This search targets a net spin moment per atom of 0.193 μB (within 0.008 μB) for NiMoSi (half-Heusler), varying the thickness of a film with (110) faces. All runs use PBE in Quantum ESPRESSO. Runs can be performed at 4, 5.9, 7.9 and 9.9 Å, but not at any intermediate setting.

Starting at 4 Å, we obtain 0.000 μB. A value that is too low at an end setting leaves only one direction open. Moving that way, we try 7.9 Å next and find 0.217 μB.

We narrow the range between 4 Å and 7.9 Å with a run at 5.9 Å, which gives 0.196 μB. This matches the target of 0.193 μB within the tolerance, so the search ends.